Choosing among crystals that contain indium by band gap

Using VASP with r2SCAN, we calculate the band gap of 11 crystals that contain indium, one at a time, looking for a value of 0.454 eV within 0.080 eV. Before these calculations, all structures were relaxed using PBEsol. The mean atomic mass needs no calculation, as it is known for all candidates. It is shown in the table below.

| candidate | mean atomic mass (u) |
|---|---|
| AlGa2In2N5 (Imm2) | 46.61 |
| InSb (R-3m) | 118.29 |
| InCo4Ge3 (R3) | 71.06 |
| AlIn3O6 (R3) | 46.74 |
| ZnIn2Pd (Pmm2) | 100.36 |
| In2BP3 (I-4m2) | 55.56 |
| AlGa2InSb4 (Pmm2) | 96.04 |
| InCuSe2 (R-3m) | 84.08 |
| Ti4In2CO (P-3m1) | 56.14 |
| GaIn3P4 (Cm) | 67.26 |
| Al3In2BN6 (Cm) | 33.79 |

To guide the choice, we rely on earlier results for crystals that contain indium: where the mean atomic mass is higher, the band gap is mostly smaller.

First, Ti4In2CO is calculated, giving a band gap of 0.000 eV. This is too low, so the next candidate should have a lower mean atomic mass: AlIn3O6, with 46.74 u. It gives 2.410 eV. A linear estimate from the last two results suggests a mean atomic mass of about 54.37 u. Among those left, In2BP3 is nearest, with 55.56 u. Its result is 0.476 eV. That is within the tolerance, so the search ends here after three runs.